Calculations with PBEsol in VASP were made, one candidate at a time, to find which of 14 films that contain mercury reached an ionisation energy of 5.023 eV, within 0.050 eV.

Values of the mean nearest-neighbour distance for all candidates came from earlier calculations and are shown below.

```
candidate,crystal structure,film,mean nearest-neighbour distance (Å)
Zn2HgTe3(11-20),P3m1,6.6 Å,2.62
Hg5TeSe2S2(100),Imm2,8.7 Å,2.57
HgCdTe2(11-20),R3m,9.2 Å,2.77
CdHgS2(100),Pca2_1,7.2 Å,2.45
Zn3Hg2Te5(100),I-4m2,6.6 Å,2.65
MgHgO2(11-20),P3m1,6.7 Å,1.99
Mg3HgSe2S2(11-20),P3m1,8.3 Å,2.46
Cd2HgSeS2(11-20),P3m1,8.4 Å,2.50
CdHg2Te3(010),Imm2,13.8 Å,2.78
CdHgSeS(11-20),P3m1,8.5 Å,2.52
MgZnHgS3(11-20),P3m1,4.0 Å,2.28
Na4HgP2(11-20),R-3m,7.5 Å,2.62
Mg3Zn2HgO6(100),C2,4.9 Å,1.91
HgSe(10-10),wurtzite,15.1 Å,2.62
```

In selecting candidates, I relied on the trend found earlier for films that contain mercury: those with a larger mean nearest-neighbour distance mostly showed a lower ionisation energy. Starting with CdHgSeS(11-20), the ionisation energy was found to be 5.775 eV. To bring the value down, the search moved to a larger mean nearest-neighbour distance: CdHg2Te3(010), with 2.78 Å, gave 5.025 eV. This crystal therefore matched the target of 5.023 eV, and the search was complete after two runs.